Among 9 point defects in crystals that contain zinc, the aim was to find one with a maximum gap near the Fermi level of 0.8 eV within 0.1 eV. The maximum gap near the Fermi level was calculated for one candidate at a time with PBE in Quantum ESPRESSO.

Previously calculated values of the change in volume per atom for the candidates are summarised below.

```
candidate   crystal structure                      defect  change in volume (%)
Zn3CdS4                 P-43m  Al-doped, cell of 32 atoms                 1.587
MgZnO2                    R3m  Ni-doped, cell of 28 atoms                −0.234
NaYZnN2                  I4mm  Au-doped, cell of 25 atoms                 0.110
ZnHg2Te3                   C2  Au-doped, cell of 24 atoms                −2.383
MgZnCd2Te4                I-4                      25% Bi                 1.621
ZnAlInO4                  R3m  Ge-doped, cell of 28 atoms                 2.385
MgZn3O4                 P-43m                    8.33% Cu                −0.300
MgZn2O3                  P3m1                    8.33% Cu                −0.015
Mg3Zn2O5                 C2/m  Ga-doped, cell of 30 atoms                 1.699
```

Candidates were selected using the trend found earlier for point defects in crystals that contain zinc: a larger change in volume per atom mostly came with a larger maximum gap near the Fermi level.

Starting with Ga-doped Mg3Zn2O5, we obtained 2.3 eV. The result was too high, so a crystal with a smaller change in volume per atom was chosen next: Au-doped ZnHg2Te3, with a change in volume per atom of −2.383 %. It gave 0.3 eV. Since the value fell short of the target, the next candidate had a larger change in volume per atom. This was MgZn3O4 with 8.33% Cu (−0.300 %), which gave 0.4 eV. As the last result was too low, the search moved to a larger change in volume per atom and took Au-doped NaYZnN2 (0.110 %), giving 0.8 eV. This crystal met the requirement, and the search ended after four runs.